Calculations with PBEsol in VASP were performed for one candidate at a time, to identify which of 12 crystals that contain zinc has a minimum direct gap of 3.1 eV within 0.1 eV.

Earlier calculations give the following values of the volume per atom for the candidates.

| candidate | structure | volume per atom (Å³) |
|---|---|---|
| La2TiZnO6 | R-3 | 12.1 |
| ZnCdSeS | Pmc2_1 | 23.4 |
| Zn2Cd2TeSe3 | P3m1 | 26.7 |
| ZnCd3Sn2O8 | Pm | 12.3 |
| CaZn2P2 | P-3m1 | 18.5 |
| MgZn7O8 | P3m1 | 11.9 |
| ScZn4AlO7 | P6_3/mmc | 11.3 |
| Zn2PI | P3m1 | 25.1 |
| Zn4Si3GeN8 | P1 | 10.5 |
| Zn2SiH2O5 | Imm2 | 11.5 |
| Zn3Se2S | Imm2 | 21.3 |
| Zn5Te2Se3 | Imm2 | 24.5 |

Earlier results for crystals that contain zinc show that those with a larger volume per atom mostly have a smaller minimum direct gap. This trend guided the choice of candidates.

The search starts with ZnCd3Sn2O8, which gives 0.6 eV.

The value lies below the target. Zn4Si3GeN8, whose volume per atom is smaller at 10.5 Å³, was calculated next and gives 3.1 eV.

This crystal is the one sought, and the search ends after two runs.